SevenNet-0 calculations in SevenNet are used to find the share of Co replaced by Rh that gives AlCo (CsCl type) a density of 6.178 g/cm³. A result within 0.090 g/cm³ counts as a match. Runs are available only at 0, 33.3, 66.7 and 100 %.

The first run, at 33.3 %, gives 6.736 g/cm³.

Too high. A single run cannot show the direction, so 66.7 % is tried next. It gives 7.348 g/cm³.

A straight line through the last two runs reaches the target at about 3 %. The nearest available setting is 0 %. It gives 6.131 g/cm³.

That is within the allowed distance from 6.178 g/cm³. The search is complete.

All runs described above are listed below in the order they were made.

```
share replaced (%)  density (g/cm³)
33.3                          6.736
66.7                          7.348
0                             6.131
```